Among 12 crystals that contain tantalum, I looked for one with a transverse speed of sound of 1.8 km/s, give or take 0.1 km/s. Each candidate was calculated separately with r2SCAN in VASP 6.6.1. These are the mean nearest-neighbour distance values from earlier calculations, one per candidate:

\begin{tabular}{lr}
\hline
candidate & mean nearest-neighbour distance (Å) \\
\hline
TiTaRu2 (Heusler) & 2.6983 \\
Mg2TaSb3O12 (Cmm2) & 1.9877 \\
HfTaC2 (P4/mmm) & 2.2641 \\
TaS4 (P4/mcc) & 2.2479 \\
TaFe2W (Heusler) & 2.6287 \\
BaTaPO2 (P4/mmm) & 2.3366 \\
Ta4NbMo (C2/m) & 2.7847 \\
TaTe4 (P4/mcc) & 2.8920 \\
Ta2Co (I4/mcm) & 2.5600 \\
TaPd (R-3m) & 2.8498 \\
TaP (WC type) & 2.5332 \\
TaNbIn2O8 (P2) & 1.9613 \\
\hline
\end{tabular}

What helps here is that, in earlier results for crystals that contain tantalum, a larger mean nearest-neighbour distance has mostly come with a lower transverse speed of sound. So the mean nearest-neighbour distance can guide which one to check.

TaPd comes first, at 2.1 km/s. Too high. Moving to a larger mean nearest-neighbour distance, the next candidate is TaTe4 (2.8920 Å), which gives 1.8 km/s. This one meets the target of 1.8 km/s, so the search ends here after two runs.